I looked for the biaxial strain in its plane that brings the mean nearest-neighbour distance of WMoS4 (single layer) to 2.420 Å, within 0.001 Å, using SevenNet-l3i5 in SevenNet. We can only run at -1, -0.5, 0, +0.5 and +1 %, which means the closest match among those is the best we can report.

The first setting tried is -0.5 %, which gives 2.410 Å.
As the value is too low and stretching a crystal usually moves its atoms apart, the search shifts to 0 %. That run gave 2.413 Å.
A straight line through the last two runs hits the target at about +1.17 %. The nearest setting available is +1 %, which gives 2.420 Å.
This one is inside the tolerance, which ends the search.